K4SrSe2F2 (P4/mmm): the strain along [001] under uniaxial stress needed for a target volume per atom

This search finds the strain along [001] under uniaxial stress that gives K4SrSe2F2 (P4/mmm) a volume per atom of 36.8 Å³, within 0.1 Å³. Each run is a PBE+D3(BJ) calculation in VASP. The accessible settings are limited to -1.2, 0, +1.2 and +2.4 %.

Starting at 0 %, the value is 35.9 Å³. The value so far is too low. Since stretching a crystal usually gives it more volume, the next run uses +1.2 %, which gives 36.4 Å³. A straight line through the two latest results meets the target near +2.2 %, so the next run uses +2.4 % and gives 36.8 Å³. The result lies close enough to 36.8 Å³, within the tolerance, and the search is complete.